This section looks at the transverse strain of CdSnS3 (R3m). We look for the strain along [1-100] under uniaxial stress where it equals -0.5 %, within 0.1 %. All runs use LDA in CP2K. Only the following settings are possible for the runs: -3, -1.5, +1.5 and +3 %.

We begin with a run at -1.5 %. It gives 0.6 %.

It is known that a crystal that is stretched in one direction usually shrinks across it. The current value is too high, so the next setting was +1.5 %. This run gave -0.5 %. That is close enough to the target of -0.5 %. The search stops here.